**Pressure as a means of setting the band gap of ScTaPb2O6 (P4/mmm)**

This study seeks the pressure that brings the band gap of ScTaPb2O6 (P4/mmm) to 3.14 eV, within 0.01 eV, by means of HSE06 calculations with VASP 6.6.1. Prior to these calculations, all structures had been relaxed using r2SCAN. Calculations could be carried out only at 0, 2, 4 and 8 GPa.

An initial calculation at 0 GPa yields 3.17 eV. A result that is too high at the outermost setting leaves only one direction open. The subsequent run therefore used 4 GPa, for which the value was 3.11 eV.

A straight line through the last two runs reaches the target at approximately 2.0 GPa. The nearest available setting, 2 GPa, gives 3.14 eV. With this result inside the tolerance, the search is complete after three runs in total.

The table below lists each of the runs discussed, in the order of execution.

```json
[
  {"pressure (GPa)": 0, "band gap (eV)": 3.17},
  {"pressure (GPa)": 4, "band gap (eV)": 3.11},
  {"pressure (GPa)": 2, "band gap (eV)": 3.14}
]
```